Among 14 crystals that contain aluminium, which one has a minimum direct gap of 1.481 eV, within 0.090 eV? r2SCAN calculations in the unnamed code are run for one candidate at a time.

The table below gives the volume per atom of every candidate. These values come from earlier calculations.

```
candidate     structure  volume per atom (Å³)
MgAlInO4            R3m                  11.1
YAl3N4             Cmmm                  10.0
AlB4As2P3           R3m                  14.1
GaAlN2             R-3m                   8.8
Al3SbAs2           P3m1                  25.0
AlGa2N3            Imm2                  11.0
AlGaInP3           P3m1                  22.1
ZnAl2Se4            I-4                  24.2
Al3Ga2Sb2As3        R3m                  25.3
SrAlGaS4         P4/nbm                  23.8
Sc4AlN5            R-3m                  10.8
AlB5As2P4            Cm                  13.7
AlInO3              R3c                  10.2
Zn3AlInO6           R3m                  11.4
```

For crystals that contain aluminium, earlier results indicate that the minimum direct gap is mostly smaller where the volume per atom is larger. The search uses this to decide which candidate to try.

The search starts with Sc4AlN5. The result is 1.715 eV.

That is too high. So the next candidate has a larger volume per atom: Zn3AlInO6, with 11.4 Å³. It gives 1.871 eV.

The result for Zn3AlInO6 moved away from the target, against the rule of thumb. So the volume per atom is not all that counts. The search goes on. To bring the value down, the search moves to a larger volume per atom and takes AlB4As2P3 (14.1 Å³), which gives 1.745 eV.

Too high, so the search moves to a larger volume per atom. AlGaInP3 has 22.1 Å³ and gives 1.533 eV.

This is the crystal searched for. The search ends.